Using GPAW with PBEsol, we change the pressure for NaCl (rock salt) until its minimum direct gap lies within 0.030 eV of 5.777 eV. You can run the calculation at 0, 2, 4, 6 and 8 GPa, but at no other setting.

The first run, at 4 GPa, gives 5.519 eV.

That is too low, and one run does not show which way to go, so a second run follows at 2 GPa: 5.302 eV.

From a straight line through the last two points, the target lies at about 6.4 GPa. At 6 GPa, the nearest available setting, the run gives 5.711 eV.

The step was in the right direction but fell short. Continuing to 8 GPa gives 5.884 eV.

Result: no suitable setting. The target 5.777 eV falls between the results of the adjacent settings 6 GPa and 8 GPa, both outside the tolerance. Best is 6 GPa, with 5.711 eV, and a linear estimate gives about 6.8 GPa.